Finding the biaxial strain in the (0001) plane that gives GaAlN2 (P3m1) a chosen minimum optical phonon frequency

At which biaxial strain in the (0001) plane does the minimum optical phonon frequency of GaAlN2 (P3m1) reach 180.19 cm⁻¹, within 0.50 cm⁻¹? This section answers the question with PBEsol calculations in VASP. You may choose only among -2, -1, 0, +1 and +2 %, since no other settings can be run.

We start at 0 %. This gives 181.22 cm⁻¹. The result lies too high. One point alone does not show the trend, so we add a run at +2 %, which yields 186.57 cm⁻¹. This took us further from the target. A run on the other side, at -2 %, yields 176.13 cm⁻¹. Between -2 % and 0 %, the value passes the target. So the next run is at -1 %, and it yields 178.72 cm⁻¹. Neither -1 % nor 0 % gives a result within the tolerance, although 180.19 cm⁻¹ lies between their results and no setting exists between them. Of the two, 0 % is closer, with 181.22 cm⁻¹. If we draw a straight line between the two results, it meets the target at about -0.4 %.